We look for the pressure at which the lattice parameter a of CoSi2 (fluorite) reaches 5.2589 Å within 0.0050 Å, and answer this with PW91 calculations in VASP 6.6.1. Calculations are possible at 0, 3, 6 and 12 GPa and at no intermediate or further settings.

At 0 GPa, the first run yields 5.3652 Å.

The value so far is too high. Since pressure usually shortens the lattice parameters, the next run moves to 3 GPa, which gives 5.3361 Å.

The last two runs, joined by a straight line, point to about 11.0 GPa. At 12 GPa, the nearest available setting, the result is 5.2603 Å.

The result meets the target within the tolerance, and the search stops after three runs.